The question is this. At what share of O replaced by S does the lattice parameter b of ZrHfN2O (Cm) reach 3.424 Å, within 0.006 Å? We answer it with r2SCAN calculations in VASP. Only a fixed set of settings is allowed: 0, 33.3, 66.7 and 100 %.

We start at 100 %. The result is 3.444 Å. Starting at an extreme setting gave a value that was too high. Only one direction is now open. The next run uses 66.7 % and returns 3.428 Å. The result falls within the tolerance. No further runs are needed.